**Finding the biaxial strain in the (001) plane that gives Si5SnC2 (Cm) a set mean nearest-neighbour distance**

For Si5SnC2 (Cm), we search for the biaxial strain in the (001) plane that brings the mean nearest-neighbour distance to 2.0740 Å. A result within 0.0020 Å counts as a match. The method is PBE, and the program is CP2K. The runs are limited to -3, -1.5, 0, +1.5 and +3 %.

We start at 0 %. The result is 2.0504 Å.

The result was too low, so the setting had to change. From physics, stretching a crystal usually moves its atoms apart. This points to +1.5 %, which gave 2.0623 Å.

From the last two runs, a straight line puts the target near +3.0 %. We use +3 %, which is nearest. This gives 2.0739 Å.

So the target of 2.0740 Å is met within the tolerance. It took three runs.